## The effective electron mass of crystals of space group P3m1 and the selection of a candidate

We looked for a crystal with an effective electron mass of 1.243 mₑ, within 0.050 mₑ, among 11 crystals of space group P3m1. Each candidate was calculated in turn with WC in SIESTA. The calculations started from structures that had already been relaxed with PBE. Previous calculations supplied the minimum direct gap of all candidates, which are set out in the following table.

```
candidate   minimum direct gap (eV)
Mg3TeSeS                        1.4
La2LuYO6                        3.5
AlGa5As2P4                      0.8
GaBP2                           1.0
Zn2CdSeS2                       0.6
Zn2PbSeS2                       0.9
Ba2SrTi3O9                      2.6
MgCd2Te2Se                      0.8
ScGaIn2N4                       0.8
MgZn3Se4                        1.4
MgZn2CdO4                       0.5
```

In choosing among the candidates, use was made of earlier results for crystals of space group P3m1: those with a larger minimum direct gap had mostly shown a larger effective electron mass. The first candidate was MgCd2Te2Se, whose effective electron mass came out at 0.088 mₑ. This was too low, so a crystal with a larger minimum direct gap was taken next: Ba2SrTi3O9, whose minimum direct gap was 2.6 eV. It gave 1.249 mₑ. The crystal examined last was accordingly the one being looked for.